Target: a strain normal to the plane of −0.56 % for Y3BiSe2O4 (Amm2), within 0.05 %. To get there, the biaxial strain in the (010) plane is changed and each run is calculated in VASP with r2SCAN. The available settings are -1, -0.5, +0.5 and +1 %, and no others can be run.

Run 1, at −0.5 %, yields 0.27 %. A crystal that is stretched in a plane usually gets thinner across it. With the value too high, that points to +1 % as the next setting. Result: −0.53 %. That is within the tolerance of the target, so the search stops here.